Which strain along [100] under uniaxial stress gives SiGe3O8 (C2) a volume per atom of 15.650 Å³, within 0.010 Å³? Each run is a PET-OMat-S calculation in UPET. The available settings are 0, +1, +2 and +3 %, and no runs can be made at other values.

Initial setting 0 % gives 15.547 Å³. So far the result is too low. Because stretching a crystal usually gives it more volume, the search moves to +2 %. The result there is 15.745 Å³.

A straight line through the last two runs reaches the target at about +1.0 %. Nearest available setting: +1 %, giving 15.649 Å³. That lies close enough to the target of 15.650 Å³, and the search stops here after three runs.